Goal: among 10 crystals of space group Fm-3m that contain hydrogen, find one whose Debye temperature is 636 K, allowing 20 K either way. We run PBEsol in Quantum ESPRESSO for one candidate at a time. We start from the mean nearest-neighbour distance of the candidates, which earlier calculations have already provided.

```
candidate,mean nearest-neighbour distance (Å)
Ca2OsH6,1.8971
Ca2FeH6,1.7792
Mg2FeH6,1.7042
Sr2RuH6,1.9249
K2PtH6,1.9155
BaCaLi2H6,2.0479
Rb2PtH6,1.9494
Cs2PtH6,1.9859
Ba2RuH6,1.9664
Na2PtH6,1.8487
```

To choose among the candidates, we lean on earlier results for crystals of space group Fm-3m that contain hydrogen. In those, a larger mean nearest-neighbour distance mostly came with a lower Debye temperature.

Our first calculation is for Rb2PtH6. The result is 176 K.

Too low, so the next candidate should have a smaller mean nearest-neighbour distance. We take Mg2FeH6 (1.7042 Å) and get 809 K.

A straight line through the last two results puts the target at a mean nearest-neighbour distance of about 1.7712 Å. Of the candidates left, Ca2FeH6 comes nearest (1.7792 Å), and it gives 637 K.

With 637 K, Ca2FeH6 is within range of 636 K. The search needed three runs.